Search over the biaxial strain in the (100) plane for PtS (P4_2/mmc), target minimum direct gap 0.585 eV, tolerance 0.010 eV. Method r2SCAN, program Quantum ESPRESSO. Before these calculations, each structure was relaxed with PBEsol. Available settings for the runs: 0, +0.5, +1 and +1.5 %. No other values can be run.

At 0 % the first run gives 0.836 eV. The starting setting was the end of the available range, and its value was too high. The search can move in one direction only. Next: +1 %, giving 0.671 eV. A linear estimate gives about +1.52 %. Run at +1.5 %, nearest possible: 0.585 eV. The target was 0.585 eV, and this result is within tolerance. Done.